At which strain along [100] under uniaxial stress does the density of NiPtRu2 (P4/mmm) reach 13.963 g/cm³, give or take 0.010 g/cm³? Calculations with PBE in CP2K can answer that. The choice is limited to the settings that can actually be calculated, namely -2.4, -1.2, 0, +1.2 and +2.4 %.

At 0 %, the first calculation comes out at 13.853 g/cm³. Physics gives a clear hint here, since stretching a crystal usually lowers its density. As the value so far is too low, the next step is -1.2 %, which yields 13.908 g/cm³. The linear estimate from the last two runs is about -2.4 %. The nearest setting to that is -2.4 %, and the run there gives 13.958 g/cm³. This meets the target of 13.963 g/cm³ within the tolerance, so no further runs are needed. In all, the search took three runs.